**Tuning the mean nearest-neighbour distance of NbAlO4 (Cmmm) through the biaxial strain in the (010) plane**

The aim of this part of the work was to locate the biaxial strain in the (010) plane for which the mean nearest-neighbour distance of NbAlO4 (Cmmm) equals 1.9590 Å within a tolerance of 0.0007 Å. The calculations were carried out with PBE in ABINIT. Since runs are possible only at 0, +0.8, +1.6 and +2.4 %, the answer is restricted to these values.

We began at +0.8 %, where the calculation yields 1.9667 Å. It is known that stretching a crystal usually moves its atoms apart. As the current result was too high, this pointed to 0 % as the next setting, and the run there gave 1.9587 Å. The result is thus within the tolerance, and the search concluded after two runs in total.